## Finding the biaxial strain in the (0001) plane that gives ScAlGaInO6 (R3) a chosen density

The question is which biaxial strain in the (0001) plane gives ScAlGaInO6 (R3) a density of 5.677 g/cm³, with a tolerance of 0.010 g/cm³. Runs with PBEsol in Quantum ESPRESSO settle it. The calculations cover only the settings -2.25, -1.5, -0.75 and 0 %.

The first run, at -2.25 %, gives 5.697 g/cm³. So far the value is too high. Given that stretching a crystal usually lowers its density, the search turns to -0.75 %, where the calculation yields 5.595 g/cm³. The target lies between the results at -2.25 % and at -0.75 %, so we run next at -1.5 %, between the two. It gives 5.646 g/cm³. Both -2.25 % and -1.5 %, two adjacent settings, miss the tolerance, although their results enclose the target 5.677 g/cm³. The best available choice is -2.25 %, with 5.697 g/cm³. Linear interpolation between the two results gives about -1.96 % as the point where the target lies.